Which of 9 films that contain arsenic has a surface energy of 0.352 J/m², within 0.020 J/m²? We calculated the surface energy for one candidate at a time with SevenNet-l3i5 in SevenNet.

From earlier calculations, the candidates have the following mean nearest-neighbour distances:

```
candidate,crystal structure,film,mean nearest-neighbour distance (Å)
SrNi2As2(100),I4/mmm,6.2 Å,2.47
GaAlAs2(100),Pmn2_1,6.0 Å,2.46
Co2AsP(010),Pmn2_1,15.6 Å,2.25
CaYAsS(110),P4/mmm,11.4 Å,2.84
MgCuAs(001),P4/nmm,12.6 Å,2.63
Ba2AlAs(010),Amm2,12.7 Å,3.06
CaMnFeAs2(100),I-4m2,3.8 Å,2.44
CaCo2As2(101),I4/mmm,11.2 Å,2.44
InAs(110),zinc blende,6.5 Å,2.68
```

The choice is guided by earlier results for films that contain arsenic: in these, a larger mean nearest-neighbour distance usually comes with a lower surface energy.

We began with CaYAsS(110), which gives 0.531 J/m². The value is too high, so the next candidate, Ba2AlAs(010), has a larger mean nearest-neighbour distance (3.06 Å). It yields 0.363 J/m². Ba2AlAs(010) gives 0.363 J/m², close enough to 0.352 J/m².